The aim is to find the biaxial strain in the (0001) plane at which Sc3GaO6 (R3) has a volume per atom of 11.00 Å³, within 0.01 Å³. The volume per atom is calculated with PBEsol in Quantum ESPRESSO 7.5. The available settings are limited to -0.5, 0, +0.5 and +1 %.

The first run, at 0 %, gives 11.05 Å³. It is known that stretching a crystal usually gives it more volume. With the value so far too high, the search moves to -0.5 %, which yields 11.00 Å³. The target value 11.00 Å³ is reached within the tolerance, which ends the search.